I wanted to find the pressure at which the lattice parameter c of TiRuBi2O6 (R-3m) reaches 14.559 Å, within 0.007 Å, using PBEsol calculations in GPAW. Calculations can be carried out at 0, 1.5, 3, 4.5 and 6 GPa and at no other setting.

At 0 GPa, the first result was 14.599 Å.

At this point the result is too high. I know that pressure usually shortens the lattice parameters, so the next setting to try is 3 GPa. It gave 14.525 Å.

The linear estimate from the two latest runs is 1.6 GPa. Taking the nearest setting, 1.5 GPa, I obtained 14.562 Å.

The result lies within the tolerance of the target, so no further runs are needed.